**A search among crystals that contain nitrogen for a given effective electron mass**

This page tracks a search through 13 crystals that contain nitrogen for an effective electron mass of 0.379 mₑ within 0.020 mₑ, with each candidate calculated separately in ABINIT at the PBE level. These calculations start from structures that had already been relaxed with PBEsol. From previous calculations we already know the minimum direct gap of each candidate. These values are listed here.

| candidate | minimum direct gap (eV) |
|---|---|
| ZrGe2N4 (R3m) | 1.0 |
| ScInN2 (R-3m) | 2.6 |
| YScGaN3 (P3m1) | 1.8 |
| AlGaBN3 (P3m1) | 3.4 |
| BN (wurtzite) | 8.3 |
| AlN (wurtzite) | 4.2 |
| ZnSiN2 (R3m) | 0.7 |
| YSc2GaN4 (C2/m) | 1.2 |
| ScInN2 (P2/m) | 1.4 |
| Sc4InN5 (I4/m) | 1.5 |
| BN (zinc blende) | 8.9 |
| Si3N4 (P31c) | 4.8 |
| KNaZrN2 (P-4m2) | 1.8 |

For crystals that contain nitrogen, earlier results suggest that the minimum direct gap and the effective electron mass mostly rise together, so those with a larger minimum direct gap tend to have a larger effective electron mass. This guides the choice.

Starting with AlGaBN3, the effective electron mass is 0.411 mₑ. Because the result is too high, we choose ScInN2 (R-3m) next, whose minimum direct gap of 2.6 eV is smaller. Its value is 0.703 mₑ. With ScInN2 (R-3m) the value moved the wrong way, so factors other than the minimum direct gap must play a part. The search goes on. Because the result is too high, we choose ZnSiN2 next, whose minimum direct gap of 0.7 eV is smaller. Its value is 0.230 mₑ. Fitting a straight line through the two most recent results gives a minimum direct gap of about 1.3 eV, and the nearest remaining candidate, ScInN2 (P2/m) at 1.4 eV, yields 0.298 mₑ. Below target. The next choice is YScGaN3, with a larger minimum direct gap of 1.8 eV. Its result is 0.360 mₑ. Since the result agrees with the target value, 0.379 mₑ, within the tolerance, this is the crystal we wanted.